Matching a wanted ionisation energy within films with (10-10) faces

We search 11 films with (10-10) faces for an ionisation energy of 5.32 eV, within 0.10 eV. Each candidate is calculated in turn with PBE in CP2K. Before these calculations, the structures were relaxed with a different method, PBEsol.

Earlier calculations provide the band gap for each candidate, as listed in the table.

\begin{tabular}{lrrr}
\hline
candidate & crystal structure & film & band gap (eV) \\
\hline
Cs3RbI2Br2(10-10) & R-3m & 6.0 Å & 2.938 \\
Cd3Hg3TeSe2S3(10-10) & P31m & 6.4 Å & 1.524 \\
Li3P(10-10) & P6\_3/mmc & 3.6 Å & 0.929 \\
Ge(10-10) & P6\_3/mmc & 6.9 Å, H-capped & 0.960 \\
MgO(10-10) & wurtzite & 5.7 Å & 2.803 \\
CdS(10-10) & wurtzite & 3.6 Å & 2.067 \\
BaSr2O3(10-10) & P-3m1 & 9.6 Å & 0.476 \\
TiSiC2(10-10) & P6\_3mc & 14.0 Å & 0.523 \\
MgZnO2(10-10) & R-3m & 5.2 Å & 0.616 \\
LiAgCl2(10-10) & R-3m & 4.3 Å & 1.534 \\
AlF3(10-10) & R-3c & 5.7 Å & 5.973 \\
\hline
\end{tabular}

Among films with (10-10) faces, earlier results link a larger band gap to a higher ionisation energy in most cases. This guides the search.

Ge(10-10) is calculated first. It gives 3.96 eV. The value falls short of the target. A larger band gap is called for. CdS(10-10) has 2.067 eV and gives 5.69 eV. A straight line through the last two results puts the target at a band gap of about 1.830 eV. Of the crystals left, LiAgCl2(10-10) comes nearest, with 1.534 eV. It gives 5.27 eV. This meets the target of 5.32 eV, so the search ends here.